TiSnS4 (P-3m1): finding the biaxial strain in the (0001) plane that gives the wanted in-plane stress

Aim: find the biaxial strain in the (0001) plane at which TiSnS4 (P-3m1) has an in-plane stress of 1.687 GPa, within 0.400 GPa. The runs use PBE+D3(BJ) in VASP. The set-up allows -2.4, -1.2, +1.2 and +2.4 % only, so any answer has to come from one of these.

First run at +2.4 %: 3.551 GPa.

Because more stretching needs more tensile stress, and the current value is too high, +1.2 % is the setting to try next. It gives 1.867 GPa.

Inside the tolerance, so no further runs are needed. Two runs in all.